# Finding the strain along [100] under uniaxial stress that gives Ba2SrTi3O9 (Cmmm) a chosen volume per atom

We seek the strain along [100] under uniaxial stress at which Ba2SrTi3O9 (Cmmm) has a volume per atom of 12.570 Å³, to within 0.010 Å³. The answer comes from r2SCAN calculations run in VASP. Calculations are available only at -1.6, -0.8, 0, +0.8 and +1.6 %.

A first run at 0 % gives 12.514 Å³.

Because stretching a crystal usually gives it more volume, the search can respond to a value that is too low in a definite way. It continues with +0.8 %. That run gives 12.569 Å³. This result is within the tolerance. No further run is needed.